For Si6GeSn (P-42m), the strain along [110] under uniaxial stress was sought at which the calculated volume per atom equals 22.865 Å³ within 0.010 Å³. All runs used PBE in GPAW 26.7.0. Only the settings 0, +0.75, +1.5 and +2.25 % were accessible in the calculations.

The search begins at 0 %, where the result is 22.572 Å³.

Given that stretching a crystal usually gives it more volume, and that the value so far is too low, the next setting is +0.75 %. It gives 22.669 Å³.

Joining the last two runs by a straight line gives an estimate of about +2.27 %, and the closest setting that can be used, +2.25 %, gives 22.861 Å³.

With this value inside the tolerance, the search is complete.